Among 13 crystals that contain sulfur, one with a minimum direct gap of 0.842 eV (tolerance 0.070 eV) is sought. The minimum direct gap is calculated candidate by candidate using r2SCAN+rVV10 in VASP 6.6.1. Before these calculations, the structures had been relaxed using PBE.

The candidates are listed below with their mean atomic mass, which is already known.

| candidate | structure | mean atomic mass (u) |
|---|---|---|
| AgHgAsS3 | Cc | 80 |
| Pb8Te3Se3S2 | Pmm2 | 146 |
| ZnHgS2 | R3m | 83 |
| Ag6TeSCl2 | C2 | 88 |
| CsLiH4SO5 | Cm | 21 |
| SrScCuS3 | Cmcm | 49 |
| MgCd3S4 | Amm2 | 61 |
| K2Hg3Ge2S8 | C2 | 72 |
| Zn4SeS3 | Cm | 55 |
| Hg2Pb2Se3S | Pm | 136 |
| SnPbSeS | R3m | 109 |
| SrCuBiS3 | Cmcm | 76 |
| CdPb3S4 | R-3m | 108 |

The choice is guided by earlier results for crystals that contain sulfur: in these, the minimum direct gap is mostly smaller where the mean atomic mass is higher.

Zn4SeS3 is tried first and gives 2.170 eV.

Too high, so Ag6TeSCl2 is chosen next for its higher mean atomic mass of 88 u. Its result is 0.829 eV.

This is the crystal being sought, so the search ends here.